Calculations with PBE in Quantum ESPRESSO 7.5 are used to identify which of 9 crystals of two elements has an electronic permittivity of 1.916, to within 0.100. They are done one candidate at a time. The crystal structures had been relaxed with PBEsol before these calculations. The table below lists the band gap of every candidate, taken from earlier calculations.

\begin{tabular}{lr}
\hline
candidate & band gap (eV) \\
\hline
HfO2 (P4\_2/mnm) & 4.06 \\
BeF2 (fluorite) & 6.49 \\
YF3 (ReO3 type) & 7.31 \\
La2O3 (P-3m1) & 3.89 \\
AlN (rock salt) & 4.66 \\
CaF2 (fluorite) & 7.45 \\
SrF2 (fluorite) & 7.07 \\
CO2 (P3\_121) & 6.27 \\
BaF2 (fluorite) & 6.86 \\
\hline
\end{tabular}

Earlier results for crystals of two elements show that those with a larger band gap mostly have a lower electronic permittivity. This guides the choice of the next candidate.

The calculation for La2O3, the first candidate, yields 4.792.

Too high. We move to a larger band gap and take YF3, whose band gap is 7.31 eV. The result is 1.966.

The result falls within the tolerance, and the search among the crystals stops here after two runs.